We want the maximum zone-centre phonon frequency without LO shift of NbP (WC type) to be 387.28 cm⁻¹, within 1.00 cm⁻¹. The question is which biaxial strain in the (10-10) plane gives this. Calculations with r2SCAN in GPAW answer it. A calculation is possible at -2.25, -1.5, -0.75 and 0 %, but at no other setting.

Start with 0 %. The calculation returns 367.15 cm⁻¹.

The first run used a setting at one end of the range, and its value is too low. Only settings on one side remain. The next run uses -1.5 %. It gives 380.11 cm⁻¹.

A straight line through the last two runs reaches the target at about -2.33 %. The nearest setting available is -2.25 %. It gives 387.53 cm⁻¹.

The result lies within the tolerance. We are done after three runs.